Which of 12 crystals of space group R3m that contain selenium has a transverse speed of sound of 1.31 km/s, within 0.03 km/s? We calculate the transverse speed of sound one candidate at a time with PET-OMAD-S in UPET 0.3.1.

Earlier calculations provide the volume per atom of each candidate, listed below.

| candidate | volume per atom (Å³) |
|---|---|
| MgCdSe2 | 27.2 |
| Ge3Sn2Te2Se3 | 25.4 |
| Zn3CdSe3S | 22.9 |
| MgZnSe2 | 24.2 |
| Zn3Cd2Te3Se2 | 28.1 |
| Zn4Te2SeS | 24.3 |
| Zn4CdSe4S | 22.8 |
| MgPbTeSe | 26.9 |
| Tl3SbSe3 | 28.8 |
| CdHgTeSe | 31.4 |
| MgHgSe2 | 27.4 |
| MgPb4Te2Se3 | 28.7 |

Among crystals of space group R3m that contain selenium, a larger volume per atom mostly goes with a lower transverse speed of sound, according to earlier results. The search uses this to pick candidates.

First we calculate MgPbTeSe and obtain 1.92 km/s. We are above the target and move to a larger volume per atom: CdHgTeSe, at 31.4 Å³, yields 1.32 km/s. The result identifies this crystal as the one sought, which completes the search.